I look among 9 point defects in crystals that contain selenium for one with a change in volume per atom of 1.1 % within 0.1 %, calculating each candidate in turn with PBE+D3(BJ) in the unnamed plane-wave code.

For each candidate, the distance to the site's neighbours is available from earlier calculations:

```
candidate,crystal structure,defect,mean distance to neighbours (Å)
Sb2TeSe,P3m1,"Cl-doped, cell of 48 atoms",2.92
Ga3InTe2Se2,P3m1,"Si-doped, cell of 32 atoms",2.40
Ga3InSe3S,P3m1,3.7% Cd,2.61
ZrHf2Te3Se3,P3m1,"Sn-doped, cell of 36 atoms",2.85
ZrTiSe2S2,P3m1,"Br-doped, cell of 36 atoms",2.79
WMo3SeS7,P3m1,"I-doped, cell of 48 atoms",2.77
GaIn3Te2Se2,P3m1,"Cl-doped, cell of 32 atoms",2.69
NbWTeSe3,P3m1,"V-doped, cell of 24 atoms",2.61
Zr2TeSe2S,P3m1,"As-doped, cell of 36 atoms",2.64
```

In earlier results for point defects in crystals that contain selenium, the change in volume per atom mostly rises with the distance to the site's neighbours, so a larger distance to the site's neighbours points to a larger change in volume per atom. I picked candidates on that basis.

1. Starting with Cl-doped GaIn3Te2Se2, I obtain a change in volume per atom of 0.6 %.
2. To bring the value up, I pick I-doped WMo3SeS7, with a larger distance to the site's neighbours (2.77 Å), and get 1.2 %.

With this result, the search is complete. This is the crystal I was after.